**Which shear strain between [100] and [001] brings AlInAsP (Pmm2) to the target mean nearest-neighbour distance?**

At which shear strain between [100] and [001] does the mean nearest-neighbour distance of AlInAsP (Pmm2) come to 2.4469 Å, within 0.0005 Å? We answer this with PBEsol calculations in Quantum ESPRESSO. Calculations are only available at the following settings: 0, +1.5, +3 and +4.5 %.

Our first run is at 0 % and gives 2.4498 Å.
A first run at the outermost setting gave a value that was too high. The only way to go from there is toward the other end, so we tried +3 % next and got 2.4436 Å.
Drawing a straight line through the last two results puts the target at about +1.4 %. We run at +1.5 %, the closest setting available, and get 2.4466 Å.
That falls within the tolerance, which finishes the search after three runs.

The table below lists every run from this section in the order it was carried out.

```json
[
  {"strain (%)": 0, "mean nearest-neighbour distance (Å)": 2.4498},
  {"strain (%)": 3, "mean nearest-neighbour distance (Å)": 2.4436},
  {"strain (%)": 1.5, "mean nearest-neighbour distance (Å)": 2.4466}
]
```